# Selection by transverse speed of sound among crystals that contain tin

The transverse speed of sound of 13 crystals that contain tin is computed candidate by candidate at the PBEsol level in VASP 6.6.1 until a value of 1.879 km/s within 0.100 km/s is obtained.

The mean nearest-neighbour distance of each candidate, as known from earlier calculations, is listed in the following table.

| candidate | mean nearest-neighbour distance (Å) |
|---|---|
| SnSiO4 (I-4m2) | 1.8337 |
| TiSi2SnO8 (Pmmm) | 1.8482 |
| Si3Sn (P3m1) | 2.4167 |
| PdPtSn2 (P-3m1) | 2.7275 |
| SiGe2SnO8 (C2/m) | 1.8455 |
| HfGeSn2O8 (P2/m) | 1.9952 |
| ZrHfNi2Sn2 (P-4m2) | 2.6184 |
| LiAuSn (P6_3/mmc) | 2.7991 |
| SiSn5C6 (P31m) | 2.0489 |
| La2SnPbO6 (R-3) | 2.1799 |
| SrSnTe2 (P4/mmm) | 3.2302 |
| Ti2SnPbO6 (I4mm) | 1.9686 |
| Mg2SiSnN4 (I-4) | 1.8849 |

The choice of candidates is guided by earlier results for crystals that contain tin, in which those with a larger mean nearest-neighbour distance mostly show a lower transverse speed of sound.

The search begins with Ti2SnPbO6, for which a transverse speed of sound of 2.459 km/s is calculated. As the result is too high, La2SnPbO6 is calculated next, its mean nearest-neighbour distance of 2.1799 Å being larger. It yields 2.372 km/s. A larger mean nearest-neighbour distance is sought next because the value is too high, and Si3Sn, with a mean nearest-neighbour distance of 2.4167 Å, gives 3.357 km/s. This result for Si3Sn runs counter to the rule of thumb, so the mean nearest-neighbour distance cannot be the sole determining factor. The search continues with the remaining candidates. A larger mean nearest-neighbour distance is sought next because the value is too high, and LiAuSn, with a mean nearest-neighbour distance of 2.7991 Å, gives 1.343 km/s. Taking a straight line through the preceding two results, a mean nearest-neighbour distance near 2.6973 Å is predicted. Among the remaining crystals, PdPtSn2 (2.7275 Å) is nearest and yields 1.876 km/s. The target of 1.879 km/s is thus met by this crystal, and no further candidates were examined.